# Finding the biaxial strain in the (001) plane that gives Mo4Se7S (Pm) the wanted minimum direct gap

The aim is to locate the biaxial strain in the (001) plane for which Mo4Se7S (Pm) has a minimum direct gap of 1.574 eV, accurate to 0.004 eV, and GPAW calculations at the HSE06@PBE level serve this purpose. The geometries entering these calculations stem from an earlier relaxation with rev-vdW-DF2. Calculations are available only at -1.5, -0.75, 0, +0.75 and +1.5 %, so the answer has to be drawn from these settings.

A calculation at -0.75 % provides the starting value of 1.487 eV. The first value undershoots, and to learn which way to proceed a run at -1.5 % is added, which gives 1.443 eV.

A linear estimate based on the two latest runs gives roughly +0.73 %, and the calculation at the closest available setting, +0.75 %, returns 1.565 eV. The last step went in the right direction but not far enough, so the next run is made further on, at +1.5 %, giving 1.574 eV. This lies within the tolerance, and the search ended there.

Each of the calculations discussed above is listed in the table that follows, in the order in which it was run.

| strain (%) | minimum direct gap (eV) |
|---|---|
| -0.75 | 1.487 |
| -1.5 | 1.443 |
| 0.75 | 1.565 |
| 1.5 | 1.574 |